The biaxial strain in the (010) plane at which Zn2Sn2AsP3 (C2) reaches a given minimum direct gap

The target is a minimum direct gap of 0.576 eV for Zn2Sn2AsP3 (C2), within 0.005 eV. The setting to vary is the biaxial strain in the (010) plane. Each run uses PBEsol in GPAW. Runs are possible only at -1, 0, +1 and +2 %.

The calculation at 0 % comes first. It gives 0.563 eV.
This is below the target. With only one run, the direction is unclear. So we also run at −1 %. The result is 0.576 eV.
That is close enough. The search took two runs.